At what biaxial strain in the (0001) plane does the volume per atom of K2PtC2 (P-3m1) come to 23.83 Å³, within 0.09 Å³? I answered this with PBEsol calculations in VASP. For this part of the report, the only settings that could be modelled were -2, -1, 0, +1 and +2 %.

I started at 0 %, which gives 23.44 Å³. It is known that stretching a crystal usually gives it more volume. As the result up to this point was too low, this pointed towards +2 %, which gave 24.36 Å³. A linear estimate from the last two runs puts the target at roughly +0.8 %, so the next run was at +1 %, the closest setting available. It gives 23.89 Å³. Since this is within the tolerance, the search stopped at this point, having taken three runs.

A summary of each run, in the sequence in which they were made, is given in the table below.

| strain (%) | volume per atom (Å³) |
|---|---|
| 0 | 23.44 |
| 2 | 24.36 |
| 1 | 23.89 |